The question was at which biaxial strain in the (11-20) plane the effective electron mass of NaS (P6_3/mmc) comes to 0.44 mₑ, within 0.01 mₑ. I answered it by calculations with PBE+D3 in CP2K 2026.2. Only the settings -3, -1.5, 0 and +3 % can be run, and no values in between.

The calculation at 0 %, the first of the series, gave 0.49 mₑ. This value is too high. As one run does not show which way to go, I tried +3 % next, which gave 0.44 mₑ. With this result the target is met within the tolerance, after two runs.